Using SevenNet-0 as run in SevenNet, calculations are performed for GaInO3 (Cm) at several values of the strain along [010] under uniaxial stress until its volume per atom lies within 0.008 Å³ of 12.686 Å³. The calculations are possible at the settings -1, 0, +1 and +2 % and at no others.

The search begins at 0 %, where the result is 12.743 Å³.

Stretching a crystal usually gives it more volume, as is known from physics. With the current value too high, this fixes the side on which the next setting lies, and -1 % was therefore run. Its result was 12.689 Å³. The value now agrees with the target of 12.686 Å³ within the tolerance, and the search is complete after two runs.